Finding the biaxial strain in the (0001) plane at which NbWTe2Se2 (P3m1) has the desired volume per atom

Calculations with PBE+D3(BJ), run in VASP 6.6.1, are used to find the biaxial strain in the (0001) plane that gives NbWTe2Se2 (P3m1) a volume per atom of 22.250 Å³ within 0.050 Å³. The available settings are limited to -3, -2, -1 and 0 %, and no runs can be made at other values.

Starting at 0 %, the result is 22.566 Å³. As stretching a crystal usually gives it more volume, and the present result is too high, the setting −2 % lies on the appropriate side. Its run gives 21.892 Å³. The last two runs, joined by a straight line, point to about −0.9 %. At −1 %, the nearest setting available, the result is 22.222 Å³. This is within the tolerance, and the search ends here.